The question for YAl2GaN4 (Cmmm) is at which biaxial strain in the (010) plane its band gap reaches 1.59 eV, within 0.02 eV. We answer it with PBE calculations in VASP. For this study, runs are limited to 0, +1.5, +3 and +4.5 %, with nothing in between.

At 0 %, the first result is 1.86 eV.

Too high at the very first setting, which was already at the edge of the range. So the search can only continue on one side, and +3 % is the next stop. It returns 1.59 eV.

That result is within the tolerance, which wraps up the search after two runs.